This section records a search for the biaxial strain in the (0001) plane at which the density of Sc2AlIn2N5 (R3m) equals 6.091 g/cm³ to within 0.010 g/cm³. All runs used PET-OMat-S+D3(BJ) in UPET. My runs can be set up at -0.8, 0, +0.8 and +1.6 % and nowhere else.

The first run, at 0 %, gives 6.165 g/cm³. The current value is too high. From physics, stretching a crystal usually lowers its density. The next setting is therefore +1.6 %, and there the value is 6.016 g/cm³.

Drawing a straight line through the last two points puts the target at about +0.79 %. At +0.8 %, the closest available setting, the result is 6.089 g/cm³. That result lies close enough to the target of 6.091 g/cm³, and the search stops after three runs.